### Selection of a crystal with a target ionisation energy from films with (10-10) faces

An ionisation energy of 5.962 eV, within 0.060 eV, is the target of this search among 13 films with (10-10) faces. For each candidate, the ionisation energy is obtained from a separate PBE calculation in VASP 6.6.1.

Below, each candidate is listed with its band gap from earlier calculations.

```
candidate,crystal structure,film,band gap (eV)
Mg6Te2SeS3(10-10),P31m,19.2 Å,2.3
Si(10-10),P6_3/mmc,"16.7 Å, H-capped",0.6
Al5InN6(10-10),P31m,4.8 Å,1.7
Pb3Te2S(10-10),P-3m1,7.8 Å,0.6
ZnS(10-10),–,"10 Å, S at the surface",2.2
BaLiBi(10-10),P-62m,14.5 Å,0.5
GaAs(10-10),wurtzite,7.0 Å,1.1
MgTe(10-10),–,"12 Å, Te at the surface",2.4
HgSe(10-10),P3_221,12.4 Å,1.3
InAs(10-10),wurtzite,15.1 Å,0.3
AgHF2(10-10),R-3m,8.9 Å,0.9
Cs2BrCl(10-10),R-3m,5.9 Å,3.9
RbMnBr3(10-10),P6_3/mmc,19.8 Å,1.2
```

Among films with (10-10) faces, earlier results show that the ionisation energy is mostly higher where the band gap is larger. The candidates are chosen with this in mind.

As the first candidate, Pb3Te2S(10-10) is calculated, and its ionisation energy comes out as 4.631 eV. A larger band gap is sought in the next candidate because the last result lies below the target. This leads to ZnS(10-10), with 2.2 eV, which gives 5.997 eV. This is within the tolerance around the target of 5.962 eV, so this crystal is the one sought. The search is ended after two runs.